Calculations with VASP, using PBE, are employed to determine the thickness of a film with (11-20) faces at which the minimum direct gap of Ca2Zn2SeS3 (P3m1) equals 2.372 eV to within 0.010 eV. Calculations are, however, available only at 4.2, 6.3, 8.3 and 10.4 Å, so the answer must be drawn from these settings alone.

Starting at 4.2 Å, one obtains 2.676 eV. At the extreme setting tried first, the value came out too high. This leaves only the settings on one side of it, and of these 6.3 Å is the next to be tried, yielding 2.402 eV. The direction was correct and the distance insufficient. A run at 8.3 Å, further along, gives 2.370 eV. With the target met to within the tolerance, nothing further is required.